This study seeks the share of Al replaced by Ga that brings the density of AlAgO2 (R-3m) to 6.342 g/cm³, within 0.050 g/cm³, by means of MACE-MPA-0 calculations with MACE. In the present work, only the settings 0, 33.3, 66.7 and 100 % were accessible to calculation.

A first calculation is made at 66.7 %, giving 6.652 g/cm³.

The result exceeds the target. As the direction of the dependence is not yet known, a further run at 0 % is performed, yielding 6.012 g/cm³.

A linear estimate based on the last two runs places the target near 34 %. The closest available setting is 33.3 %, which yields 6.348 g/cm³.

This falls within the tolerance, and the search is accordingly concluded.